At which biaxial strain in the (0001) plane does the density of MoP (WC type) come to 7.156 g/cm³, within 0.020 g/cm³? Runs with PBE in Quantum ESPRESSO were made to find out. Runs were possible only at the following settings: -2, -1, 0, +1 and +2 %.

The first run, at +2 %, gave 7.047 g/cm³.

The next setting, +1 %, was chosen on the side indicated by the fact that stretching a crystal usually lowers its density, as the value so far was too low. It gave 7.146 g/cm³.

This was within the tolerance, and the search ended after two runs.